# CdTe (zinc blende): adjusting share of Te replaced by Se to reach a given mean nearest-neighbour distance

Using SIESTA 5.4.2 at the vdW-DF-cx level, we searched for the share of Te replaced by Se giving CdTe (zinc blende) a mean nearest-neighbour distance of 2.6920 Å, within 0.0090 Å. The settings open to us are limited to 0, 25, 50, 75 and 100 %.

The first run, at 0 %, gives 2.8121 Å. Starting from an extreme setting gave a value above the target. That leaves only the settings on one side, and 25 % comes next, at 2.7161 Å.

Right direction, not far enough: the run at 50 % yields 2.6912 Å. This is close enough to 2.6920 Å, and the search ends after three runs.